At which biaxial strain in the (100) plane does SnO2 (rutile) attain an effective hole mass of 1.664 mₑ, to within 0.030 mₑ? This was determined from PBEsol calculations performed with VASP 6.6.1. Calculations are available only at the following settings: -2.25, -1.5, -0.75 and 0 %.

We began at 0 %, which yields 1.390 mₑ.

A value below the target at the limiting setting restricted the search to the settings on the opposite side. Accordingly, -1.5 % was chosen for the second run, and it gave 1.657 mₑ. This agrees with the target of 1.664 mₑ within the tolerance, and the search ends after two runs.